**Determination of the share of Si replaced by Ga that yields a target lattice parameter b in Si (C2/m)**

At which share of Si replaced by Ga does the lattice parameter b of Si (C2/m) attain 3.845 Å, within a tolerance of 0.004 Å? This question is addressed by PBEsol calculations in GPAW 26.7.0. Calculations could be carried out only at 0, 3.12, 6.25 and 12.5 %.

A first calculation is made at 12.5 %, giving 3.687 Å. A result that is too low at the outermost setting leaves only one direction open. The subsequent run therefore used 3.12 %, for which the value was 3.836 Å. The direction was right but the step too small. A run at 0 %, further along, gives 3.846 Å. With this result inside the tolerance, the search is complete after three runs in total. An interpolation between the calculated points places exactly 3.845 Å at about 0.31 %.